Using LAMMPS with Tersoff, we search for the strain along [0001] under uniaxial stress giving SiGe (wurtzite) a mean nearest-neighbour distance of 2.3545 Å, within 0.0020 Å. Any run has to use one of -3.6, -2.4, -1.2 and 0 %.

Starting at 0 %, the calculation yields 2.3996 Å. Next comes −2.4 %, chosen because stretching a crystal usually moves its atoms apart and the value so far is too high. This run gives 2.3696 Å. The linear estimate from the last two runs is about −3.6 %. At −3.6 %, the nearest setting available, the result is 2.3557 Å. The target of 2.3545 Å is thus met within the tolerance after three runs.

The runs described above are listed below in the order they were made.

```
strain (%),mean nearest-neighbour distance (Å)
0,2.3996
-2.4,2.3696
-3.6,2.3557
```